**Matching a required minimum optical phonon frequency among crystals of space group I-4m2**

Which of 14 crystals of space group I-4m2 reaches a minimum optical phonon frequency of 33.87 cm⁻¹, within 2.00 cm⁻¹? Candidates are calculated one after another with r2SCAN in GPAW 26.7.0. Earlier calculations give the mean nearest-neighbour distance for each candidate:

```
candidate,mean nearest-neighbour distance (Å)
Y2H2C,2.206
Zn3Se2S,2.393
Lu2H2C,2.122
Zn3Te2Se,2.558
In3Sb2As,2.749
SiGe5,2.435
Cd3Se2S,2.602
AlIn2As3,2.555
In3As2P,2.605
Ga3Sb2As,2.571
Ga2InSb2As,2.613
AlGa2As3,2.458
SiGe2,2.417
MgScSe2I,2.670
```

The choice is guided by earlier results for crystals of space group I-4m2: where the mean nearest-neighbour distance is larger, the minimum optical phonon frequency is mostly lower.

1. Lu2H2C is calculated first and gives 97.86 cm⁻¹.
2. The result is above target. Next is AlIn2As3, with a larger mean nearest-neighbour distance of 2.555 Å, giving 50.44 cm⁻¹.
3. A straight-line estimate gives a mean nearest-neighbour distance of about 2.706 Å. Of the remaining candidates, MgScSe2I at 2.670 Å is nearest. Result: 32.72 cm⁻¹.

That meets the target within the tolerance. This crystal is the one sought, and the search ends here.